**Finding the biaxial strain in the (001) plane that gives SnSiO4 (Cmmm) a target minimum direct gap**

This workflow looks for the biaxial strain in the (001) plane that brings the minimum direct gap of SnSiO4 (Cmmm) to 1.628 eV, with a tolerance of 0.020 eV. The calculations use rev-vdW-DF2 in CP2K. Only the settings -1.5, -0.75, 0, +0.75 and +1.5 % can be computed.

The search starts at -0.75 %, where the result is 1.761 eV. The value is too high. Since one run alone does not tell which direction lowers it, a second run follows at +0.75 %, giving 1.520 eV.

A linear estimate from the last two results places the target near +0.08 %. The next run is therefore at 0 %, the closest setting available, and it gives 1.640 eV. The search is complete after three runs, because this value is within the tolerance.